### Steering ZrTe2 (CdI2 type) towards a target mean nearest-neighbour distance through the biaxial strain in the (0001) plane

The question is simple: for which biaxial strain in the (0001) plane does the mean nearest-neighbour distance of ZrTe2 (CdI2 type) come to 2.8617 Å, within a margin of 0.0005 Å? Calculations with LDA in CP2K supply the answer. The choice is limited, as the calculations can be carried out only at -0.5, 0, +0.5 and +1 %.

The opening run is made at 0 % and returns 2.8644 Å. So far the value is too high. Since stretching a crystal usually moves its atoms apart, the next setting to try is -0.5 %, which gives 2.8614 Å. This falls within the tolerance of the target, and the search ends after two runs.